The aim here is to find the biaxial strain in the (100) plane at which the volume per atom of BiI (C2/m) equals 41.861 Å³ to within 0.030 Å³. The calculations use optB88-vdW as implemented in SIESTA. Calculations are available only at -0.5, 0, +0.5 and +1 %.

A first calculation at 0 % yields 41.398 Å³.

It is known that stretching a crystal usually gives it more volume. Given a result that is too low, the search continued with +0.5 %, which gave 41.626 Å³.

A straight line through the last two runs reaches the target at about +1.02 %. The nearest available setting is +1 %, which gives 41.849 Å³.

This satisfies the tolerance around the target 41.861 Å³, and the search concludes after three runs.